What strain along [010] under uniaxial stress brings the uniaxial stress of HfTiO4 (Pmmm) to 6.566 GPa? We accept anything within 0.600 GPa and find it with rSCAN calculations in VASP 6.6.1. The list of possible settings is short: -1.5, -0.75, +0.75 and +1.5 %. Nothing outside that list can be run.

A first run at -0.75 % gives -3.327 GPa. The value so far is too low. We know that more stretching needs more tensile stress, so the next setting should be on the side this points to. That is +1.5 %, and it gives 6.181 GPa. This is close enough to 6.566 GPa, and we can stop after two runs.